Searching crystals of space group P2/m that contain nitrogen for a target density

The aim is to find, among 13 crystals of space group P2/m that contain nitrogen, one with a density of 5.67 g/cm³, within a tolerance of 0.10 g/cm³. The calculations use PBEsol in VASP and are done one candidate at a time. Before the search, we already know the mean atomic mass of each candidate, as listed below.

| candidate | mean atomic mass (u) |
|---|---|
| Li4LaNbN4 | 32 |
| ScAlIn2N4 | 45 |
| MgZnC2N4 | 21 |
| Sc2GaInN4 | 41 |
| Sc2AlGa3N6 | 34 |
| YSc2AlN4 | 33 |
| Y3Sc2GaN6 | 43 |
| TiTa2NbN4 | 70 |
| Y4Sc3GaN8 | 42 |
| ScInN2 | 47 |
| Sc4Al2GaInN8 | 33 |
| Zr2TiMoN4 | 48 |
| ScAlGa2N4 | 33 |

For crystals of space group P2/m that contain nitrogen, earlier results suggest that a higher mean atomic mass usually comes with a higher density, and the search follows this.

Starting with Zr2TiMoN4, we obtain 7.45 g/cm³.

The value is too high, which points to a lower mean atomic mass. The next choice, Sc2AlGa3N6 at 34 u, yields 5.73 g/cm³.

This is the crystal we were looking for, and the search ends here.